### Computational search for a given lattice parameter a in crystals with the zinc-blende structure

Among 10 crystals with the zinc-blende structure, one with a lattice parameter a of 5.5934 Å, within 0.0700 Å, is sought. The lattice parameter a is calculated for one candidate at a time at the rSCAN level with GPAW 26.7.0.

The following table gives the mean atomic mass of each candidate, which is known in advance.

| candidate | mean atomic mass (u) |
|---|---|
| BP | 20.89 |
| AlP | 28.98 |
| CuI | 95.22 |
| InP | 72.90 |
| SiC | 20.05 |
| CuBr | 71.72 |
| GaBi | 139.35 |
| CdSe | 95.69 |
| AgBr | 93.89 |
| GaP | 50.35 |

Among crystals with the zinc-blende structure, a larger lattice parameter a has mostly been found together with a higher mean atomic mass in earlier work. The selection is guided accordingly.

Calculation of the first candidate, AgBr, gives 6.2535 Å. The value exceeds the target, so a candidate with a lower mean atomic mass is chosen. For GaP (50.35 u), 5.4774 Å is obtained. As the result is too low, CuBr is calculated next, its mean atomic mass of 71.72 u being higher. It yields 5.6707 Å. The wanted crystal could not be located among the candidates examined. It is inferred from the results and the governing rule that its mean atomic mass lies between 50.35 u and 71.72 u, a range in which no untried candidate is found. Across the three runs performed, the closest value, 5.6707 Å, was computed for CuBr.